Controlling the Drude plasma energy of Pt (fcc) through the pressure

Which pressure brings the Drude plasma energy of Pt (fcc) to 9.031 eV, within 0.010 eV, was established by successive revTPSS calculations with VASP. Calculations are available only at 0, 1.5, 3, 4.5 and 6 GPa, so the search is confined to these settings.

The first calculation, at 4.5 GPa, gives 9.013 eV.
The value is too low, but the direction of the required change is not yet known. A calculation at 6 GPa gives 9.062 eV.
The search ended without a suitable setting. The target of 9.031 eV lies between the results for the neighbouring settings 4.5 GPa and 6 GPa, but neither comes within the tolerance. The closer of the two is 4.5 GPa, with 9.013 eV, and a straight line between the two results reaches the target at about 5.1 GPa.